# Selecting from crystals of three elements by band gap

The aim is to find, among 14 crystals of three elements, one with a band gap of 2.6 eV, within 0.2 eV. Candidates are calculated one after another with vdW-DF-cx in SIESTA. The structures were relaxed with a different method, PBEsol, before these calculations. The known mean atomic masses of the candidates are listed below.

<table>
<tr><th>candidate</th><th>structure</th><th>mean atomic mass (u)</th></tr>
<tr><td>CdSnO3</td><td>R-3</td><td>55.8</td></tr>
<tr><td>Zn2NiPt</td><td>Pmmm</td><td>96.1</td></tr>
<tr><td>ScGaN2</td><td>Pmc2_1</td><td>35.7</td></tr>
<tr><td>Ir8Si7Ge</td><td>R3</td><td>112.9</td></tr>
<tr><td>MgNi2Si</td><td>P6_3/mmc</td><td>42.4</td></tr>
<tr><td>GaAlN2</td><td>R3m</td><td>31.2</td></tr>
<tr><td>YAlO3</td><td>R-3</td><td>32.8</td></tr>
<tr><td>Y2Ge2O7</td><td>C2/m</td><td>39.6</td></tr>
<tr><td>HfSiO4</td><td>F-43m</td><td>45.1</td></tr>
<tr><td>Y2SO2</td><td>P-3m1</td><td>48.4</td></tr>
<tr><td>WMo2N3</td><td>P-3m1</td><td>69.6</td></tr>
<tr><td>ZnSiO3</td><td>R32</td><td>28.3</td></tr>
<tr><td>HfGeO4</td><td>Cmmm</td><td>52.5</td></tr>
<tr><td>CdNi2Si</td><td>P6_3/mmc</td><td>64.5</td></tr>
</table>

The search relies on a trend seen in earlier results for crystals of three elements. Those with a higher mean atomic mass mostly have a smaller band gap. First comes Zn2NiPt, with a band gap of 0.0 eV. That is too low, so the next candidate has a lower mean atomic mass: CdNi2Si, with 64.5 u. It gives 0.0 eV. The value lies below the target, so the next candidate needs a lower mean atomic mass. GaAlN2, with 31.2 u, gives 2.7 eV. That settles it: this is the crystal that was looked for.